# Finding the thickness of a film with (100) faces that gives VO2 (P4_2/mnm) a target mean nearest-neighbour distance

The question here is which thickness of a film with (100) faces brings the mean nearest-neighbour distance of VO2 (P4_2/mnm) to 1.8755 Å within 0.0008 Å, and we address it with MACE-MPA-0 in MACE 0.3.16. Only the settings 6.9, 9.2, 11.5 and 13.7 Å were available for the calculations, and any answer must be drawn from them.

The search opens with a run at 9.2 Å, which gives 1.8627 Å. This is too low, and a single run does not show which way to go, so a second run is made at 13.7 Å. It gives 1.8760 Å. This meets the target of 1.8755 Å within the tolerance, and the search stops.